Finding a crystal with a set density among crystals with the rock-salt structure

Which of 11 crystals with the rock-salt structure has a density of 8.162 g/cm³, within 0.100 g/cm³? The density is calculated with r2SCAN+rVV10 in VASP 6.6.1, one candidate at a time. The mean atomic mass of each candidate is already known:

| candidate | mean atomic mass (u) |
|---|---|
| SnAs | 96.82 |
| ZrN | 52.62 |
| SnO | 67.35 |
| InTe | 121.21 |
| YSb | 105.33 |
| InAu | 155.89 |
| VN | 32.47 |
| TiN | 30.94 |
| LaBi | 173.94 |
| ScSe | 61.96 |
| PbSe | 143.09 |

In earlier results for crystals with the rock-salt structure, a higher density was mostly found together with a higher mean atomic mass. This steers the choice.

First candidate: ScSe, density 5.081 g/cm³. Result below target. Next candidate PbSe, whose mean atomic mass of 143.09 u is higher. It gives 8.179 g/cm³. This crystal meets the target of 8.162 g/cm³. Search ended after two runs.